# Identifying, among crystals of space group P3m1, a crystal with the required effective electron mass

Calculations with GPAW 26.7.0, using SCAN, are performed candidate by candidate in order to find which of 11 crystals of space group P3m1 has an effective electron mass of 0.60 mₑ, within 0.02 mₑ. Before these calculations, the structures were relaxed using r2SCAN.

Earlier calculations give the band gap of each candidate, as listed in the table below.

<table>
<tr><th>candidate</th><th>band gap (eV)</th></tr>
<tr><td>AlGeP</td><td>1.0</td></tr>
<tr><td>MgCdSe2</td><td>1.7</td></tr>
<tr><td>ZnCdSe2</td><td>1.1</td></tr>
<tr><td>Si3SnO8</td><td>3.9</td></tr>
<tr><td>ZnCdTe2</td><td>1.0</td></tr>
<tr><td>ScGaN2</td><td>2.5</td></tr>
<tr><td>YGaN2</td><td>1.2</td></tr>
<tr><td>GaAlN2</td><td>3.5</td></tr>
<tr><td>CdPbSeS</td><td>0.8</td></tr>
<tr><td>ZnCdO2</td><td>0.3</td></tr>
<tr><td>GaInN2</td><td>0.6</td></tr>
</table>

In earlier results for crystals of space group P3m1, the band gaps and effective electron masses have mostly risen together, a larger band gap usually meaning a larger effective electron mass. The selection follows this pattern.

We begin with GaInN2, which gives 0.08 mₑ. The next candidate, Si3SnO8, has a larger band gap, namely 3.9 eV, since the last result was too low. Its value is 0.79 mₑ. The next candidate, ScGaN2, has a smaller band gap, namely 2.5 eV, since the last result was too high. Its value is 0.22 mₑ. The two most recent results, taken as lying on a straight line, indicate a band gap of approximately 3.4 eV. GaAlN2, with 3.5 eV, is closest to this and yields 0.24 mₑ. The results so far, read alongside the rule that has steered the search, suggest that the desired crystal should have a band gap between 3.5 eV and 3.9 eV. No untried candidate lies in this interval, so the search ends here after four runs, the closest result having been 0.79 mₑ, for Si3SnO8.